**Tuning the lattice parameter a of Ag (fcc) by share of Ag replaced by Pd**

We look for the share of Ag replaced by Pd that brings the lattice parameter a of Ag (fcc) to 3.97 Å, to within 0.01 Å, calculating with EAM in LAMMPS 22 Jul 2025. The settings available for the runs were 0, 25, 50, 75 and 100 %, and no others.

We start at 0 %, which gives 4.09 Å.

With the first run at an extreme setting and its value too high, every remaining setting lies on one side of it. Of these, we take 50 % next, and it gives 3.97 Å. That is close enough to the target of 3.97 Å, and the search stops after two runs.